Si3Ge5 (P-43m): adjusting biaxial strain in the (001) plane to reach a given density

The aim is to find the biaxial strain in the (001) plane at which Si3Ge5 (P-43m) has a density of 4.275 g/cm³ to within 0.005 g/cm³, using Tersoff in LAMMPS. Calculations can only be run at the following settings: -1, -0.5, 0, +0.5 and +1 %.

Starting at -0.5 %, we obtain 4.326 g/cm³. Stretching a crystal usually lowers its density, as is well established. With the value too high, the search moves to 0 % and obtains 4.299 g/cm³. Linearly, the target should lie near +0.44 %. The closest setting available is +0.5 %, and it gives 4.273 g/cm³. That falls within the tolerance, which ends the search after three runs.